### Determining the pressure that yields a target density in CdPbAs2 (P-4m2)

At which pressure does the density of CdPbAs2 (P-4m2) come to 6.586 g/cm³, within a tolerance of 0.050 g/cm³? Calculations with PBE, carried out in GPAW 26.7.0, are used to answer this. Runs were possible at 0, 2, 4 and 8 GPa only, and the discussion below is confined to these settings.

The search begins at 0 GPa, where the result is 6.303 g/cm³. At 4 GPa, the calculation gives 6.812 g/cm³. This setting was selected because the preceding value was too low and because pressure raises the density. Linear estimation from the two latest runs suggests a setting of about 2.2 GPa. The nearest available choice, 2 GPa, is calculated next and yields 6.575 g/cm³. The result agrees with the target of 6.586 g/cm³ to within the tolerance, so no further runs are required.

The table that follows records each run in turn, from the first to the last.

| pressure (GPa) | density (g/cm³) |
|---|---|
| 0 | 6.303 |
| 4 | 6.812 |
| 2 | 6.575 |